At which shear strain between [1-100] and [11-20] does the mean nearest-neighbour distance of BN (wurtzite) come to 1.5550 Å, to within 0.0007 Å? This question is addressed through PBEsol calculations carried out in VASP 6.6.1. Runs are possible at 0, +1.12, +2.25 and +3.38 % and at no other settings.

The initial run was made at 0 % and produced 1.5600 Å.

The first run used the setting at one end of the range, and its value came out too high. That leaves only the settings on one side, so +1.12 % is tried next. It gives 1.5551 Å.

The search is therefore complete, having required two runs in total.